Calculations with PBEsol in VASP 6.6.1 show at which biaxial strain in the (001) plane the mean nearest-neighbour distance of Cu2SnS3 (Cc) comes to 2.277 Å, within 0.002 Å. We can compute results at -2, -1, 0, +1 and +2 %, and at no other setting.

We start at 0 %. The result is 2.295 Å.

The current result is too high. Because stretching a crystal usually moves its atoms apart, the search turned to -2 %, which gave 2.277 Å. This is close enough to the target of 2.277 Å. The search stops here.